### Tuning the density of Ga3InSb2As2 (Amm2) by biaxial strain in the (010) plane

Target: a density of 5.24 g/cm³ for Ga3InSb2As2 (Amm2), within 0.02 g/cm³. Calculations with PBE in VASP search over biaxial strain in the (010) plane. The search is limited to runs at 0, +1.5, +3 and +4.5 %.

The search starts at +1.5 % and gets 5.14 g/cm³. The current value is too low. As stretching a crystal usually lowers its density, the search steps to 0 % and obtains 5.25 g/cm³. That is close enough to 5.24 g/cm³, within tolerance, so no further run is made. By interpolation, about +0.14 % would give exactly 5.24 g/cm³.